## Biaxial strain in the (010) plane needed for a chosen density in Cd7HgS8 (Cm)

This search finds the biaxial strain in the (010) plane for which the density of Cd7HgS8 (Cm) equals 5.122 g/cm³ within 0.010 g/cm³. Calculations: Stillinger-Weber, LAMMPS 22 Jul 2025. Calculations exist for -2, -1, 0, +1 and +2 % and for no other settings.

First run: 0 %, giving 5.191 g/cm³.
Because stretching a crystal usually lowers its density, a result that is too high calls for a move toward +1 %. That run gives 5.119 g/cm³.
That matches 5.122 g/cm³ within the tolerance, and the search is done.
For exactly 5.122 g/cm³, interpolation gives about +0.96 %.